Among 15 crystals that contain zirconium, I looked for one with a density of 5.43 g/cm³ within 0.30 g/cm³, calculating the density with TM in VASP 6.6.1 for one candidate at a time. The table below gives the known mean atomic mass of every candidate.

```
candidate,structure,mean atomic mass (u)
Ba2ZrTiS6,Fm-3m,60.61
ZrTaSi,P4/nmm,100.09
Ba2ZrPbO6,Fm-3m,66.91
Zr4CN,Cmmm,65.15
Zr2SiGeO8,I-4m2,34.26
Ba2ZrTiO6,Fm-3m,50.97
ZrHfTiN3,Imm2,59.93
MgZrTlIr,F-43m,128.03
ZrO2,P4_2/nmc,41.07
ZrTaN2,Pmma,75.05
ZrTiSi4,Amm2,41.91
ZrNb3CN3,Amm2,53.00
SrSc2ZrO6,P4/mmm,36.48
ZrTa3C4,Pm-3m,85.26
Ca2ZrTiO6,P4/mmm,31.52
```

The choice of candidates was guided by earlier results for crystals that contain zirconium, in which a higher mean atomic mass was mostly accompanied by a higher density. My first calculation was for ZrNb3CN3, giving 7.87 g/cm³. The value exceeds the target. I therefore chose a candidate with a lower mean atomic mass, namely Ca2ZrTiO6 (31.52 u), and obtained 4.07 g/cm³. Drawing a straight line through the two most recent points, I expect the target at a mean atomic mass of roughly 39.21 u. I therefore calculated ZrO2, whose mean atomic mass of 41.07 u is the closest left, and obtained 6.02 g/cm³. A linear estimate from the last two results places the target near a mean atomic mass of 38.18 u. The nearest remaining candidate is SrSc2ZrO6, with 36.48 u, which gave 4.76 g/cm³. The search did not yield a crystal with the target value of 5.43 g/cm³. From the trend in my results and the rule I followed, the mean atomic mass of such a crystal should lie between 36.48 u and 41.07 u, but no candidate that I have not yet computed falls there. The closest was ZrO2, with 6.02 g/cm³.